The aim is to find, among 8 crystals of four elements, a crystal whose band gap is 2.3 eV within 0.2 eV. Each candidate is calculated in turn with HSE06@PBE in GPAW. All crystal structures had previously been relaxed using PBE. The mean atomic mass is available for all candidates and appears in the following table.

```
candidate           mean atomic mass (u)
HfAl2GeO6 (P4/mmm)                    40
Li2SbOF5 (P3_1)                       27
Zr2HfSiO8 (I-4)                       43
MgZn2HgS4 (P3m1)                      60
GePb5Se2S4 (C2/m)                    116
ZnCdPt2F12 (P-1)                      50
YGaPbO4 (I4mm)                        61
MgSnPb4Se6 (P2/m)                    120
```

For crystals of four elements, earlier results link the mean atomic mass to the band gap. Those with a higher mean atomic mass mostly have a smaller band gap. The search makes use of this trend. The first candidate is ZnCdPt2F12, with a band gap of 4.1 eV. The value lies above the target. The next choice is YGaPbO4, with a higher mean atomic mass of 61 u. It gives 2.4 eV. This value is within the tolerance. The search ends with this crystal, after two runs.